Pressure needed for a chosen volume per atom in TiWCN (P3)

Target: a volume per atom of 10.509 Å³ for TiWCN (P3), within 0.020 Å³. Setting: pressure. Method: PET-OMat-S in UPET 0.3.1. The available settings are limited to 0, 2.5, 5 and 10 GPa.

The first run, at 0 GPa, gives 10.909 Å³. The current value is too high. It is known that pressure lowers the volume per atom, so 5 GPa is the sensible next setting. It gives 10.706 Å³. The last two runs, joined by a straight line, suggest about 9.9 GPa. At 10 GPa, the nearest setting on offer, the result is 10.523 Å³. Close enough to 10.509 Å³, so no further runs are needed.